# Finding the biaxial strain in the (0001) plane that gives Ag3AsO3 (R3c) the wanted density

So here's the problem: for Ag3AsO3 (R3c), what biaxial strain in the (0001) plane gives a density of 7.703 g/cm³, to within 0.010 g/cm³? We'll work it out with PBEsol calculations in VASP 6.6.1. Runs exist for -2, -1, 0, +1 and +2 %. Those are the only settings we can pick from.

Starting at -1 %, the result is 7.771 g/cm³.

The value so far is too high. We know that stretching a crystal usually lowers its density, so the next setting should lie on the side that corrects this. That points to +1 %, which gives 7.629 g/cm³.

Using a straight line through the two latest runs, we'd expect the target at about 0.0 %. We run the nearest setting, 0 %, and get 7.701 g/cm³.

This is close enough to the target of 7.703 g/cm³, and we can stop.